This section describes a search among 11 crystals that contain carbon for one whose density equals 15.7 g/cm³, within 0.3 g/cm³. Each candidate is calculated individually with MACE-MPA-0 in MACE.

The following table lists the candidates and their known mean atomic mass.

```
candidate  structure  mean atomic mass (u)
Ta2VCN2           Pm                 75.48
Zr3VC2N2        R-3m                 47.08
Ga2BC2        I4/mmm                 34.86
Ga2CO           P3m1                 41.86
Nb2C            Pnnm                 65.94
SiCO4           P2_1                 17.35
Si5Ge2C3         R3m                 32.17
TaW3C2N2        Pmm2                 98.06
Ca3ZrAs2C      P-6m2                 53.33
ScAlTeC          R3m                 52.89
HfTaNbC3        P3m1                 81.40
```

In earlier results for crystals that contain carbon, those with a higher mean atomic mass have mostly shown a higher density. The search makes use of this relation when selecting candidates.

The search begins with Ta2VCN2. Its density is calculated to be 11.5 g/cm³.

The value lies below the target. The search therefore moves to TaW3C2N2, whose mean atomic mass of 98.06 u is higher, and obtains 15.7 g/cm³.

The calculation for TaW3C2N2 yields 15.7 g/cm³, which is within the tolerance. This concludes the search after two runs.